At which share of C replaced by Si does the maximum zone-centre vibration frequency of CN (Pnnm) reach 1299 cm⁻¹, within 20 cm⁻¹? We answer this with r2SCAN+D3(BJ) calculations in the unnamed code. Only the settings 0, 25, 50, 75 and 100 % are available, so the search is limited to these values.

Run one is at 50 %. It gives 1198 cm⁻¹. Since the value is too low and one run cannot tell the direction, we also run at 75 %. The result is 1111 cm⁻¹. A straight line through the last two runs reaches the target at about 21 %. The nearest available setting is 25 %, which gives 1265 cm⁻¹. This moved in the right direction, though not far enough. The next run is further on, at 0 %, and gives 1357 cm⁻¹. We end the search without a match. The neighbouring settings 0 % and 25 % bracket the target of 1299 cm⁻¹, yet both miss the tolerance. 25 % comes closest, giving 1265 cm⁻¹, and a linear estimate puts the target at about 16 %.